The task is to find the share of Cs replaced by Rb at which CsPbBr3 (cubic perovskite) has a lattice parameter a of 5.8632 Å, within 0.0006 Å. Each trial is a PBEsol calculation in VASP 6.6.1. Only the settings 0, 25, 50, 75 and 100 % can be computed. Intermediate values are not available.

The opening run is made at 25 %, and it returns 5.8688 Å. This is too high, and a single run cannot tell us which way to go, so a second run is made at 50 %. It gives 5.8656 Å. A linear estimate from the last two runs puts the target at roughly 69 %. The nearest setting we can use is 75 %, and there the result is 5.8632 Å. This is within the tolerance, so the search stops here.